## In-plane stress of RbPb2PBr2 (P-6m2) as a function of biaxial strain in the (0001) plane

At which biaxial strain in the (0001) plane does the in-plane stress of RbPb2PBr2 (P-6m2) reach 0.926 GPa, to within 0.100 GPa? Calculations with PBE in VASP answer this. The choice is restricted to -2, -1, +1 and +2 %.

First run at -2 %: the result is -1.010 GPa. +1 % is tried next because the value so far is too low and more stretching needs more tensile stress. The result is 0.463 GPa. A straight line through the last two runs reaches the target at about +1.9 %. The nearest available setting, +2 %, gives 0.902 GPa. This is close enough, and the search ends.

The runs so far, listed in the order in which they were carried out.

| strain (%) | in-plane stress (GPa) |
|---|---|
| -2 | -1.010 |
| 1 | 0.463 |
| 2 | 0.902 |